The question was which of 10 crystals of three elements had a mean nearest-neighbour distance of 2.19 Å, within 0.03 Å. We calculated the mean nearest-neighbour distance one candidate at a time, with LDA in the unnamed code.

The table below lists the known mean atomic mass of each candidate.

\begin{tabular}{lr}
\hline
candidate & mean atomic mass (u) \\
\hline
Nb6C5N (C2/m) & 52.6 \\
CdPbTe2 (R-3m) & 143.7 \\
Cs2PdC2 (P-3m1) & 79.3 \\
In2CoCu (P4/mmm) & 88.0 \\
Pb3TeSe2 (C2/m) & 151.2 \\
Zr6C5N (C2/m) & 51.8 \\
Sb2SeO2 (I4/mmm) & 70.9 \\
ZrTi3O8 (Cmmm) & 30.2 \\
Mg4AgAu3 (Im-3m) & 99.5 \\
NiRuGe2 (Pmc2\_1) & 76.3 \\
\hline
\end{tabular}

Among crystals of three elements, a higher mean atomic mass had mostly gone with a larger mean nearest-neighbour distance in earlier results. We used this to choose.

The first candidate was NiRuGe2. Its mean nearest-neighbour distance came out as 2.36 Å. Above the target. A crystal with a lower mean atomic mass was needed. We took Nb6C5N (52.6 u), which gave 2.18 Å. This crystal met the target of 2.19 Å. The search ended.